### Which of the crystals that contain iron has the formation energy we need

This search covers 11 crystals that contain iron and looks for a formation energy of 0.1241 eV/atom within 0.0200 eV/atom, using PBEsol as implemented in GPAW for one candidate after another.

For every candidate we already know the mean atomic mass. It is listed below.

| candidate | structure | mean atomic mass (u) |
|---|---|---|
| Fe2NiPdB4 | Pm | 40.0 |
| FePd | P3m1 | 81.1 |
| FeAsCl | Pmn2_1 | 55.4 |
| Be2Fe | P6_3/mmc | 24.6 |
| Fe3Ni7PdPt | Pmmm | 73.3 |
| MnGaFeBi | Pmn2_1 | 97.4 |
| Fe8Ni3Pt | P-3m1 | 68.2 |
| MnFeCo6 | P4/mmm | 58.0 |
| HfFePb | P-62m | 147.2 |
| Zr3Fe4Sb2 | P-62m | 82.3 |
| Fe3Sn2 | R-3m | 81.0 |

Earlier results for crystals that contain iron show that those with a higher mean atomic mass mostly have a higher formation energy. We use this to guide the choice among the candidates.

Our first calculation is for MnFeCo6: 0.0549 eV/atom.

Too low. The next candidate is Fe8Ni3Pt, with a higher mean atomic mass of 68.2 u, and it gives 0.0826 eV/atom.

The linear estimate says a mean atomic mass of about 83.5 u. We pick Zr3Fe4Sb2, whose mean atomic mass of 82.3 u is the closest available, and obtain -0.3993 eV/atom.

The value for Zr3Fe4Sb2 moved the wrong way, which shows that the mean atomic mass is not the whole story. We keep going. To bring the value up we choose a higher mean atomic mass: HfFePb has 147.2 u and gives 0.1124 eV/atom.

This is close enough to the target of 0.1241 eV/atom, and the search ends with this crystal after four runs.